### Finding the biaxial strain in the (110) plane that gives Mn4N (Pm-3m) a chosen maximum lasting d-shell moment

This section follows a search for the biaxial strain in the (110) plane at which the maximum lasting d-shell moment of Mn4N (Pm-3m) equals 2.81 μB within 0.03 μB, using PBEsol+DMFT in w2dynamics 1.1.5 on the bands of Quantum ESPRESSO 7.5. The geometries entering these calculations come from an earlier relaxation with PBEsol. The calculations assume a paramagnet at 600 K. It is worth keeping in mind that the runs are limited to a fixed set of settings, namely -1.5, 0, +1.5 and +3 %.

At 0 %, the starting point, the result is 3.01 μB. The result is too high, but from one point we cannot yet see the direction. A second run at +3 % gives 3.33 μB. Drawing a straight line through the last two results, we expect the target near -1.9 %. We run the closest available setting, -1.5 %, and obtain 2.81 μB. Since this lies within the tolerance, no further runs are needed. In total the search took three runs.